This report tracks a search: we vary the biaxial strain in its plane for HfSn3S8 (single layer) until its film height reaches 2.901 Å within 0.007 Å, calculating with PBEsol in Quantum ESPRESSO. At present the workflow accepts just the settings -1, 0, +1 and +2 %.

At +1 %, the first calculation yields 2.920 Å.

Since the value is too high and one point gives no direction, we make a second run at +2 %. It yields 2.887 Å.

Neither +1 % nor +2 % reaches the tolerance, although 2.901 Å lies between their results. The search therefore stops with +2 % as the nearest setting, giving 2.887 Å, and estimates by a straight line that the target falls at about +1.6 %.